For Li2VCrO4 (C2/m), the task is to tune the strain along [001] under uniaxial stress until the density is 3.95 g/cm³, within 0.01 g/cm³. Each setting is calculated with PET-OMat-S in UPET. The setup allows runs at -3, -1.5, 0, +1.5 and +3 % only, and nothing in between.

A first run at 0 % yields 4.02 g/cm³. Our current value was too high. Physics helps here: stretching a crystal usually lowers its density. That fixes the side of the next setting, +1.5 %, and the run there gave 3.99 g/cm³. The last two runs define a straight line that crosses the target at about +3.5 %. At +3 %, the closest setting we can use, the result is 3.95 g/cm³. That result falls inside the tolerance, and the search ends after three runs.